Calculations with PBEsol in VASP are carried out at several values of the biaxial strain in the (001) plane until the in-plane stress of ScNi2 (cubic Laves) lies within 0.200 GPa of -2.179 GPa. Runs can be performed only at -1, -0.5, +0.5 and +1 %.

The initial run is made at +0.5 % and gives 1.012 GPa. It is known that more stretching needs more tensile stress. With the current value too high, the appropriate next setting is therefore -1 %, giving -2.234 GPa. This falls within the tolerance of the target, so the search ends.